Which of these 16 scandium-doped crystals that contain oxygen has a change in volume per atom of -0.5 %, within 0.1 %? We find out by running PBEsol in VASP on one candidate at a time. Here is the distance to the site's neighbours for each candidate, taken from earlier calculations.

```
candidate  crystal structure                      defect  mean distance to neighbours (Å)
CaMoO4                I4_1/a  Sc-doped, cell of 48 atoms                            2.258
BaSrTi2O6                 Cm  Sc-doped, cell of 30 atoms                            2.070
CeZr3O8                 Amm2  Sc-doped, cell of 24 atoms                            2.250
Ba2ZrTaO6              Fm-3m  Sc-doped, cell of 40 atoms                            2.126
IrO2                P4_2/mnm  Sc-doped, cell of 24 atoms                            2.046
SrTiO3                I4/mcm  Sc-doped, cell of 40 atoms                            2.049
LaYAl2O6                Imm2  Sc-doped, cell of 40 atoms                            2.591
ZrHf3O8                 Pmm2  Sc-doped, cell of 24 atoms                            2.092
ZrTiPb2O6               I4mm  Sc-doped, cell of 40 atoms                            2.114
ZrHfO4                Pmn2_1  Sc-doped, cell of 24 atoms                            2.108
ZnO                 wurtzite  Sc-doped, cell of 36 atoms                            1.992
ZrO2                P4_2/nmc  Sc-doped, cell of 24 atoms                            2.087
AlFeBi2O6                 R3  Sc-doped, cell of 40 atoms                            2.086
Al3GaO6                   R3  Sc-doped, cell of 40 atoms                            2.065
Zr3HfO8                 Pmm2  Sc-doped, cell of 24 atoms                            2.090
BaZrO3      cubic perovskite  Sc-doped, cell of 40 atoms                            2.104
```

Here the distance to the site's neighbours helps us. For scandium-doped crystals that contain oxygen, earlier results show that a larger distance to the site's neighbours mostly means a smaller change in volume per atom, so we pick candidates accordingly.

First up is Sc-doped ZrHfO4. It comes out at -0.1 %. That is too high, so we pick a crystal with a larger distance to the site's neighbours: Sc-doped Ba2ZrTaO6, at 2.126 Å, which gives -0.4 %. So this is the crystal we are looking for, and we stop after two runs.